We look for the biaxial strain in the (001) plane at which the mean nearest-neighbour distance of BaSrZr2O6 (Fm-3m) reaches 2.2210 Å, within 0.0020 Å, and answer this with rigid-ion Morse calculations in LAMMPS 22 Jul 2025. We restrict the search to -2.4, -1.6, -0.8 and 0 %, since the setup allows runs at these settings only.

The first result is 2.2620 Å, at 0 %. The current value is too high, and stretching a crystal usually moves its atoms apart. The next run therefore uses -1.6 % and returns 2.2354 Å. By a linear estimate, the target lies at about -2.47 %. The run at -2.4 %, the nearest available setting, gives 2.2222 Å. That meets the tolerance, and the search for 2.2210 Å ends here.